### Finding the biaxial strain in the (001) plane at which SrSnO3 (I4/mcm) reaches a wanted volume per atom

Problem: at which biaxial strain in the (001) plane does the volume per atom of SrSnO3 (I4/mcm) reach 13.809 Å³, within 0.050 Å³? I answer this with HSE06 calculations in VASP 6.6.1. Runs are only possible at -3, -1.5, 0, +1.5 and +3 %.

Starting at +1.5 %, I get 13.502 Å³. +3 % is the next setting I try, because the value is too low and stretching a crystal usually gives it more volume. It yields 13.783 Å³. This satisfies the tolerance, so no further run is needed.